FeNi6Os (C2/m): setting the density of states near the Fermi level by biaxial strain in the (001) plane

Our goal here: a density of states near the Fermi level of 1.172 states/eV per atom for FeNi6Os (C2/m), within 0.004 states/eV per atom, by choosing the right biaxial strain in the (001) plane. All runs are done with PBE in the unnamed code. Runs can only be done at the following settings: -3, -1.5, 0, +1.5 and +3 %.

The first run, at 0 %, gives 1.142 states/eV per atom.

We are below the target and do not yet know which way to go, so we also run at +3 %. That gives 1.202 states/eV per atom.

From the last two runs, a linear estimate puts the target at roughly +1.5 %. We run at +1.5 %, as close as we can get, and obtain 1.170 states/eV per atom.

This is within the tolerance of the target, so the search stops here.

For reference, here are all of the runs in the order they were carried out.

| strain (%) | DOS within 0.2 eV of the Fermi level (states/eV per atom) |
|---|---|
| 0 | 1.142 |
| 3 | 1.202 |
| 1.5 | 1.170 |